Finding a crystal with a specified band gap among crystals of space group Fm-3m

Among 8 crystals of space group Fm-3m, we seek one with a band gap of 2.661 eV within 0.070 eV. The calculations use PBEsol+U as implemented in SIESTA, one candidate at a time.

Known values of the mean nearest-neighbour distance, from earlier calculations, are listed for each candidate in the table.

<table>
<tr><th>candidate</th><th>mean nearest-neighbour distance (Å)</th></tr>
<tr><td>KLaTi2O6</td><td>2.1190</td></tr>
<tr><td>Ba2HfTiO6</td><td>2.1835</td></tr>
<tr><td>SrCaTi2O6</td><td>2.1118</td></tr>
<tr><td>Cs2KCrF6</td><td>2.2378</td></tr>
<tr><td>Ba2ZrTiO6</td><td>2.1828</td></tr>
<tr><td>Sr2YFeO6</td><td>2.0778</td></tr>
<tr><td>Sr2LuFeO6</td><td>2.0720</td></tr>
<tr><td>Ba2TiSnO6</td><td>2.1754</td></tr>
</table>

Earlier results for crystals of space group Fm-3m show that a larger mean nearest-neighbour distance mostly goes with a larger band gap. This trend guides the choice of candidates.

We start with Sr2LuFeO6, which gives 0.622 eV. Since the value is below the target, we try Ba2HfTiO6, with a larger mean nearest-neighbour distance of 2.1835 Å. This gives 2.665 eV. The target, 2.661 eV, is thus met by this crystal. In total the search took two runs.